The question is which share of Ga replaced by Al gives GaN (zinc blende) a lattice parameter a of 4.481 Å, within a tolerance of 0.007 Å. Each step is a calculation with SevenNet-l3i5+D3(BJ), carried out in SevenNet. Runs are available at 0, 25, 50, 75 and 100 % and at no other settings.

The first run, at 75 %, gives 4.403 Å.

The result lies below the target. To find out which way to go, a second run is made at 25 %, and it gives 4.478 Å. The result sits close enough to the target to count as a hit, and the search finishes after two runs.